I looked for a surface energy of 0.44 J/m², within 0.10 J/m², among 14 films with (11-20) faces. Each candidate was calculated in turn, using LDA in the unnamed code.

The table lists the mean nearest-neighbour distance of every candidate. These values come from earlier calculations.

```
candidate           crystal structure    film  mean nearest-neighbour distance (Å)
Y2ScInN4(11-20)                  R-3m   6.7 Å                                2.135
SiSn2C(11-20)                     R3m   5.8 Å                                2.093
Al7Ga(11-20)                     R-3m   6.9 Å                                2.736
CdPbTe2(11-20)                   R-3m   8.7 Å                                2.836
Al4C3(11-20)                     R-3m   8.3 Å                                1.943
CdSnTe2(11-20)                   R-3m   6.5 Å                                2.882
Be2Cd2HgTe5(11-20)                R3m   6.4 Å                                2.555
Mg2ZnCdO4(11-20)                 P3m1   8.2 Å                                1.932
In4As3N(11-20)                    R3m   6.1 Å                                2.411
NaYAsBr(11-20)                    R3m  16.5 Å                                2.779
TiTaNbC3(11-20)                  P3m1   4.6 Å                                2.119
NbN(11-20)                    WC type   7.3 Å                                2.119
Ga3AsP2(11-20)                   P3m1   7.7 Å                                2.328
MgSnN2(11-20)                     R3m   5.1 Å                                1.977
```

For films with (11-20) faces, earlier results show a clear trend. A larger mean nearest-neighbour distance usually means a lower surface energy. So I picked candidates with that in mind.

The first run was for NbN(11-20). It gave a surface energy of 3.39 J/m².

Too high. Next was CdSnTe2(11-20), with a larger mean nearest-neighbour distance of 2.882 Å. The result was 0.52 J/m².

That matches 0.44 J/m² within the tolerance. This is the one. It took two runs.